To find which of 10 films with (11-20) faces came to an electron affinity of 4.37 eV, within 0.05 eV, candidates were calculated singly in VASP 6.6.1 with PBE. The calculations used structures previously relaxed with PBEsol. Earlier calculations had given the band gap for each candidate, listed in the table below.

```json
[
  {"candidate": "Sc2TeSeO(11-20)", "crystal structure": "R3m", "film": "5.5 Å", "band gap (eV)": 1.4},
  {"candidate": "NaBiS2(11-20)", "crystal structure": "R-3m", "film": "8.0 Å", "band gap (eV)": 1.8},
  {"candidate": "Cd2SeS(11-20)", "crystal structure": "P3m1", "film": "10.5 Å", "band gap (eV)": 1.6},
  {"candidate": "In2CS(11-20)", "crystal structure": "P3m1", "film": "7.6 Å", "band gap (eV)": 0.5},
  {"candidate": "MgGeN2(11-20)", "crystal structure": "R-3m", "film": "5.9 Å", "band gap (eV)": 0.8},
  {"candidate": "AlInAs2(11-20)", "crystal structure": "R3m", "film": "8.3 Å", "band gap (eV)": 1.2},
  {"candidate": "Mg2ZnCdO4(11-20)", "crystal structure": "P3m1", "film": "8.3 Å", "band gap (eV)": 1.6},
  {"candidate": "Cd2HgTe2Se(11-20)", "crystal structure": "P3m1", "film": "4.5 Å", "band gap (eV)": 1.7},
  {"candidate": "MgZnO2(11-20)", "crystal structure": "R-3m", "film": "9.0 Å", "band gap (eV)": 1.1},
  {"candidate": "LiCuBrCl(11-20)", "crystal structure": "P3m1", "film": "5.8 Å", "band gap (eV)": 2.5}
]
```

The choice of candidates followed earlier results for films with (11-20) faces, in which a larger band gap mostly came with a smaller electron affinity. Mg2ZnCdO4(11-20) was calculated first. Its electron affinity was 3.97 eV. The result was too low, so a crystal with a smaller band gap was taken next: AlInAs2(11-20), whose band gap is 1.2 eV. It gave 3.98 eV. A candidate with a smaller band gap was needed because the result was too low. MgGeN2(11-20), with 0.8 eV, gave 3.66 eV. For MgGeN2(11-20), the result departed from the target in spite of its band gap, so the rule of thumb did not fully hold. A candidate with a smaller band gap was needed because the result was too low. In2CS(11-20), with 0.5 eV, gave 4.39 eV. This crystal matched the target of 4.37 eV, and the search was ended after four runs.